Search among selenium-doped crystals for a target substitution energy

Among 9 selenium-doped crystals, a crystal with a substitution energy of 2.472 eV, to within 0.100 eV, was sought. Candidates were calculated one after another with LDA, using the unnamed code. For each candidate, the change in volume per atom obtained in earlier calculations is listed in the table that follows.

| candidate | crystal structure | defect | change in volume (%) |
|---|---|---|---|
| InAs | zinc blende | Se-doped, cell of 32 atoms | 0.734 |
| SrCuSO | Pm | Se-doped, cell of 32 atoms | 0.654 |
| Cs2Nb2I3Br3 | Amm2 | Se-doped, cell of 30 atoms | -1.914 |
| Hg2AsI | R3m | Se-doped, cell of 28 atoms | -2.294 |
| Sr2Cu3Cl2O4 | I4/mmm | Se-doped, cell of 33 atoms | -1.332 |
| Nb2VWO8 | P2/m | Se-doped, cell of 24 atoms | 5.066 |
| BaPtP | P2_13 | Se-doped, cell of 48 atoms | 0.722 |
| Ru2PS2Br | P2_1 | Se-doped, cell of 24 atoms | -0.772 |
| MgSnTeS | R3m | Se-doped, cell of 52 atoms | 0.466 |

Among selenium-doped crystals, a larger change in volume per atom had been found mostly to go with a higher substitution energy in earlier results. The search made use of this trend.

The first candidate was Se-doped Hg2AsI, whose substitution energy came out as 0.136 eV.

To raise the result, a candidate with a larger change in volume per atom was selected, namely Se-doped MgSnTeS (0.466 %). It gave 0.296 eV.

Being too low, the result led to the choice of Se-doped InAs, a crystal with a larger change in volume per atom of 0.734 %, which yielded 2.565 eV.

This result identified the crystal that had been sought, after three runs.